Looking for the pressure that gives InNi2 (P6_3/mmc) the wanted mean nearest-neighbour distance

We want the mean nearest-neighbour distance of InNi2 (P6_3/mmc) at 2.5121 Å, within 0.0020 Å, and need the pressure that gets us there. Method: PBE, program: GPAW. The available settings are limited to 0, 2, 4 and 6 GPa, and the answer must be sought among these.

Run 1 at 0 GPa gives 2.5338 Å.

With the value too high and knowing that pressure usually brings the atoms closer together, we step over to 2 GPa. That run gives 2.5220 Å.

A straight line through the last two runs hits the target at about 3.7 GPa. The nearest available setting is 4 GPa, which gives 2.5109 Å.

That is within the tolerance, so the search stops here after three runs.